# Finding the biaxial strain in the (001) plane that gives ZnCdTeSe (Pm) a target in-plane stress

Target: an in-plane stress of -1.987 GPa for ZnCdTeSe (Pm), within 0.200 GPa. The setting varied is biaxial strain in the (001) plane, and each run is carried out with Stillinger-Weber in LAMMPS. The permitted settings are fixed at -2, -1, +1 and +2 %, and no other values can be requested.

The search begins with a run at +1 %. The result is 0.950 GPa. At this point the result is too high. It is known that more stretching needs more tensile stress, so the search moves to -2 %, obtaining -2.098 GPa. This lies within the tolerance, so the search ends.